Which of 12 films with (001) faces has a minimum direct gap of 6.0 eV, within 0.2 eV? We calculate the minimum direct gap for one candidate at a time. Each run uses LDA in VASP 6.6.1. We start from known values. The table shows the mean nearest-neighbour distance of each candidate, taken from earlier calculations.

| candidate | crystal structure | film | mean nearest-neighbour distance (Å) |
|---|---|---|---|
| LiF(001) | rock salt | 13.7 Å | 1.9468 |
| AlGaO3(001) | C2/m | 5.5 Å | 1.8938 |
| MgSiO3(001) | Pnma | 7.1 Å | 1.7982 |
| PbS(001) | rock salt | 11.7 Å | 2.7165 |
| Mg4ZnO5(001) | Immm | 7.4 Å | 2.0132 |
| MgF2(001) | rutile | 7.5 Å | 1.8932 |
| Sn2Pb3S5(001) | – | 15 Å, Sn at the surface | 2.7477 |
| HfO2(001) | rutile | 4.8 Å | 1.9719 |
| Mg2SO(001) | – | 8 Å, S at the surface | 2.1163 |
| TaNO(001) | P2_1/c | 5.1 Å | 1.9317 |
| SiO2(001) | P4_32_12 | 8.6 Å | 1.5856 |
| TiO2(001) | I4_1/amd | 9.5 Å | 1.9149 |

We know something about films with (001) faces from earlier results. When their mean nearest-neighbour distance rises, their minimum direct gap mostly falls. So a candidate with a larger mean nearest-neighbour distance likely has a smaller minimum direct gap. PbS(001) is calculated first. Its minimum direct gap is 1.0 eV. This is too low. So we pick a crystal with a smaller mean nearest-neighbour distance: MgF2(001), with 1.8932 Å. It gives 6.0 eV. The value agrees with 6.0 eV within the tolerance. So this crystal is the one we wanted.